Using the unnamed code with r2SCAN, the electronic permittivity is calculated for one candidate at a time, to find which of 11 crystals that contain hafnium has a value of 4.74, within 0.07.

The minimum direct gap of each candidate is already known from earlier calculations and is listed in the table below.

```
candidate      structure  minimum direct gap (eV)
HfGeO4            I4_1/a                    5.140
Hf3SnO8             Immm                    3.413
HfPtSn      half-Heusler                    2.181
HfSiO4          I4_1/amd                    6.369
ZrHf2Pb3O9          Pmm2                    3.091
HfO2              Pca2_1                    5.163
CaHfF6             Fm-3m                    8.252
Zr3HfO8            P-42m                    4.808
ZrHfGe2O8             Cm                    4.740
ZrHfO4            P4/mmm                    3.893
MgSc2HfO6             R3                    5.176
```

For crystals that contain hafnium, previous calculations suggest that a larger minimum direct gap usually goes together with a smaller value of the electronic permittivity. The search made use of this trend.

For the first candidate, Zr3HfO8, the calculated electronic permittivity is 4.99.

The value is too high. The next choice is therefore HfO2, which has a larger minimum direct gap of 5.163 eV, and its result is 4.70.

Since this lies within the tolerance, this crystal is the one being searched for.